This search looks for the biaxial strain in the (100) plane that brings the in-plane stress of Ba2TiTaO6 (P4/mmm) to -5.7 GPa, within 0.8 GPa, using PBE in SIESTA. Calculations are available at -2, -1, +1 and +2 % and at no other settings.

Starting at +1 %: 3.3 GPa.

Next run: -2 %, chosen because the value is too high and more stretching needs more tensile stress. It gives -7.7 GPa.

By a straight line through the last two points, the target lies at about -1.5 %. The run at -1 %, the closest setting available, gives -3.6 GPa.

No setting meets the target of -5.7 GPa. The results of -2 % and -1 %, neighbouring settings, lie on either side of it, but neither is within the tolerance. Closest is -2 %, with -7.7 GPa. A straight line between the two results reaches -5.7 GPa at about -1.5 %.